## Screening crystals that contain vanadium by basal-plane product of resistivity and mean free path

This search runs through 11 crystals that contain vanadium one by one. It stops at a basal-plane product of resistivity and mean free path of 12.059 ×10⁻¹⁶ Ω m², within 0.400 ×10⁻¹⁶ Ω m². All calculations use PBEsol in the unnamed plane-wave code. Each candidate has a Fermi velocity from earlier calculations. These are listed below.

\begin{tabular}{lrr}
\hline
candidate & structure & mean Fermi velocity (×10⁵ m/s) \\
\hline
NbVMo & I4mm & 4.6 \\
NbVCN & R3m & 4.7 \\
TaVC2 & P-3m1 & 3.4 \\
V3Mo & P4/mmm & 3.8 \\
TaVC2 & R-3m & 5.0 \\
ZrVC & R3m & 3.1 \\
VN & WC type & 2.6 \\
VMoC2 & P-3m1 & 3.2 \\
TiVGe2 & P4/mmm & 2.5 \\
V2Sn & I4/mmm & 3.3 \\
V3W & P4/mmm & 4.0 \\
\hline
\end{tabular}

Among crystals that contain vanadium, a higher Fermi velocity mostly goes with a smaller basal-plane product of resistivity and mean free path. Earlier results show this. The choice of candidate follows it.

The opening candidate, V3W, yields 4.382 ×10⁻¹⁶ Ω m².

Too low. TaVC2 (P-3m1), with a lower Fermi velocity of 3.4 ×10⁵ m/s, comes next. It yields 11.947 ×10⁻¹⁶ Ω m².

This is the crystal that was looked for. The search took two runs.